For KNbO3 (R3m) I wanted the shear strain between [11-20] and [1-100] at which the band gap reaches 3.79 eV, within 0.01 eV. I searched for it with HSE06 calculations in VASP. The available settings are 0, +1.5, +3 and +4.5 %. No runs are possible between or beyond these values.

The first run, at +4.5 %, gave 3.63 eV. Starting from the extreme setting gave a result below the target, so there was only one direction left to go. I moved to +1.5 %, and the result was 3.79 eV. Since this lies within the tolerance, no further runs were needed. The search took two runs in total.